The task: find the share of Cl replaced by Br that gives CsGeCl3 (R3m) a lattice parameter a of 8.02 Å, within 0.01 Å. We use PBE in ABINIT. Only the settings 0, 33.3, 66.7 and 100 % are available for a run, and the search stays within them.

The search begins at 33.3 %, which gives 7.88 Å. This is too low, and a single run does not show which way to go. A second run at 0 % gives 7.74 Å. A linear estimate from the last two runs puts the target near 67 %. We run the nearest available setting, 66.7 %, and obtain 7.91 Å. The value moves toward the target without reaching it. A run further on, at 100 %, returns 8.02 Å. The search ends here, since the result matches 8.02 Å within the tolerance.